Which of 13 crystals that contain scandium has a band gap of 1.125 eV, within 0.100 eV? We calculate the band gap with PBEsol in VASP 6.6.1, one candidate at a time. Previous calculations provide the volume per atom of all candidates, and the following table summarizes them.

| candidate | volume per atom (Å³) |
|---|---|
| YScAl4N6 (Cm) | 11.95 |
| Y3Sc2In3N8 (Cm) | 12.89 |
| Sc2AlIn3N6 (P31m) | 14.12 |
| Sc2FeSO3 (P-6m2) | 14.28 |
| ScGaBN3 (P3m1) | 10.45 |
| ScAl2 (P6/mmm) | 17.98 |
| Sc2Ag2TeSe3 (Fmm2) | 27.97 |
| BaSc2ZrO6 (P4/mmm) | 12.74 |
| LuScNb2O8 (P2) | 11.87 |
| ScGaGeSe4 (I-4m2) | 22.00 |
| ScHfGa4 (Pmma) | 16.83 |
| La2Y2ScAl3O12 (P-4) | 10.94 |
| LuYSc2O6 (Imm2) | 12.27 |

The choice of the next candidate follows a trend seen in earlier results for crystals that contain scandium: a larger volume per atom mostly comes with a smaller band gap.

A first calculation, for YScAl4N6, returns 2.529 eV. We are above the target and move to ScAl2, whose volume per atom of 17.98 Å³ is larger. This gives 0.000 eV. The last two results, joined by a straight line, point to a volume per atom of about 15.30 Å³. Of the candidates left, Sc2FeSO3 (14.28 Å³) comes closest, and its calculation returns 0.000 eV. Since the result falls short of the target, the next candidate has a smaller volume per atom. We take BaSc2ZrO6 (12.74 Å³) and find 1.327 eV. A straight line through the last two results puts the target at a volume per atom of about 12.97 Å³. Among the remaining candidates, Y3Sc2In3N8 comes nearest (12.89 Å³), and it gives 1.094 eV. This crystal matches the target 1.125 eV and ends the search after five runs.